The question here is which biaxial strain in the (001) plane gives MnFe2Ni9 (P4/mmm) a density of 8.986 g/cm³, within 0.008 g/cm³. I calculated it with PBEsol in VASP. I have -1, -0.5, 0, +0.5 and +1 % to choose from when setting up runs, and nothing in between.

I started at -1 %, which gives 9.083 g/cm³.

The result so far is too high. Since stretching a crystal usually lowers its density, I moved to 0 %, which gives 9.004 g/cm³.

Still short of the target in the same direction. At +1 % the result is 8.929 g/cm³.

Since 0 % and +1 % bracket the target, the next run is at +0.5 %, between them, giving 8.966 g/cm³.

I stopped here without a setting that works. The neighbours 0 % and +0.5 % give results on either side of 8.986 g/cm³, and neither falls within the tolerance. 0 % comes closest with 9.004 g/cm³. Interpolating linearly between them gives about +0.24 %.